## Finding the share of I replaced by F that gives RbI (rock salt) the wanted Debye temperature

The aim here is to find the share of I replaced by F at which RbI (rock salt) has a Debye temperature of 170.0 K, to within 6.0 K, using PBEsol in Quantum ESPRESSO 7.5. Runs are only possible at the following settings: 0, 25, 50, 75 and 100 %.

A first calculation at 0 % yields 109.9 K. Next came 50 %, which gave 141.1 K. It was chosen because the first run, made at the outermost setting, had produced a value that was too low, leaving only the settings on one side.

A straight line through the last two runs reaches the target at about 96 %. The nearest available setting is 100 %, which gives 226.9 K. A linear estimate from the last two results puts the target near 67 %. We therefore run at 75 %, the closest available setting, and obtain 168.5 K. This is close enough to the target of 170.0 K, within the tolerance, and the search ends after four runs.